I want to know at which share of Nb replaced by W the density of states near the Fermi level of Nb4C3N (P-6m2) comes to 0.576 states/eV per atom, within 0.002 states/eV per atom. To find out, I run r2SCAN calculations in VASP 6.6.1. The settings at which I am able to carry out runs are 0, 8.33, 12.5 and 25 %.

The first run, at 0 %, gives 0.616 states/eV per atom.

My first run used a setting at the end of the range, and its value came out too high. Only settings on one side remain, so I try 12.5 % next, which gives 0.569 states/eV per atom.

I now know the target lies between the results at 0 % and 12.5 %. Trying 8.33 %, between those two, I get 0.575 states/eV per atom.

This result lies within the tolerance of the target value, so no further run is needed.

Between the runs, an interpolation places exactly 0.576 states/eV per atom at roughly 8.13 %.